**Searching crystals of space group R-3m for one with the wanted formation energy**

Here is how I searched 9 crystals of space group R-3m for a formation energy of −0.876 eV/atom, to within 0.060 eV/atom. Each candidate was calculated separately with PBE in Quantum ESPRESSO 7.5.

The mean atomic mass is already known for every candidate, and I list it below.

```json
[
  {"candidate": "Li2Co3SbO8", "mean atomic mass (u)": 31.46},
  {"candidate": "In2SbP", "mean atomic mass (u)": 95.59},
  {"candidate": "Li2Mn3CuO8", "mean atomic mass (u)": 26.45},
  {"candidate": "Pb2PF", "mean atomic mass (u)": 116.09},
  {"candidate": "Al2SbP", "mean atomic mass (u)": 51.67},
  {"candidate": "ScGaN2", "mean atomic mass (u)": 35.67},
  {"candidate": "Li3InO2", "mean atomic mass (u)": 27.94},
  {"candidate": "Ga2SbP", "mean atomic mass (u)": 73.05},
  {"candidate": "Zr2Rh3Mo", "mean atomic mass (u)": 97.85}
]
```

Among crystals of space group R-3m, a higher mean atomic mass has mostly gone with a higher formation energy in earlier results. I let that steer which candidate to try.

I began with Ga2SbP and found a formation energy of −0.012 eV/atom. The result exceeded the target, and a candidate with a lower mean atomic mass was chosen, Li2Mn3CuO8 at 26.45 u. This gave −1.671 eV/atom. Following a straight line through the last two results, the target lies at a mean atomic mass of about 48.78 u. The nearest crystal left is Al2SbP (51.67 u), and its result was −0.142 eV/atom. From a linear estimate based on the last two results, the target should be near a mean atomic mass of 39.56 u. The closest remaining candidate is ScGaN2, at 35.67 u, which gave −0.923 eV/atom. That makes this the crystal I was after, matching −0.876 eV/atom closely enough.